The aim is to find the biaxial strain in the (001) plane at which the minimum direct gap of GaN5O14 (I-4) reaches 1.37 eV, within 0.01 eV. This is determined from rev-vdW-DF2 calculations in VASP 6.6.1. No runs can be made at settings other than 0, +1.5, +3 and +4.5 %.

The search begins at 0 %, which gives 1.49 eV. The first run used the setting at one end of the range. Its value was too high. Only settings on one side are left, so +1.5 % is next. It gives 1.43 eV. Fitting a straight line to the last two results puts the target near +3.0 %. The run is made at +3 %, the nearest available setting, giving 1.37 eV. With this result the target of 1.37 eV is met within the tolerance, after three runs in total.